This section searches 15 crystals that contain germanium for a band gap of 1.55 eV within 0.10 eV. Each candidate is calculated in turn with PBE+D3(BJ) in VASP 6.6.1. For the structures, we rely on a prior relaxation with PBE.

For all candidates, the mean atomic mass is known in advance, as the following table shows.

```
candidate           mean atomic mass (u)
GeSnTe4 (Cmmm)                       117
K4GeCS6 (P-62m)                       36
Ge3P4 (P6_3/m)                        49
SiGeO4 (P-42_1m)                      27
GeO2 (P3_121)                         35
Ge3Sn5Pb2 (Cm)                       123
Al2Ga2SiGeO10 (P1)                    28
Na2GeSnO4 (P-6m2)                     38
Ca2CdGe (Fmmm)                        66
Ge3As4 (P6_3/m)                       74
Si3Ge3N8 (R3)                         30
SiGe3O8 (P2)                          31
Mg2Ge2As3P (C2)                       56
Si2GeO6 (C222)                        25
SrCaGe (Pnma)                         67
```

The choice follows a trend from earlier results for crystals that contain germanium: where the mean atomic mass is higher, the band gap is mostly smaller.

We begin with GeSnTe4, which gives 0.00 eV.

This is too low, so we turn to a crystal with a lower mean atomic mass: Ge3As4, with 74 u, which gives 0.00 eV.

We continue with Na2GeSnO4, whose mean atomic mass is lower at 38 u, because the last result is too low. This yields 0.00 eV.

To bring the result up, we take a crystal with a lower mean atomic mass, namely Si2GeO6 at 25 u. Its result is 4.49 eV.

From a linear estimate through the last two results, the target lies at a mean atomic mass of about 34 u. The closest remaining crystal, GeO2 (35 u), gives 3.05 eV.

To bring the result down, we take a crystal with a higher mean atomic mass, namely K4GeCS6 at 36 u. Its result is 1.57 eV.

This crystal meets the target of 1.55 eV, and the search stops.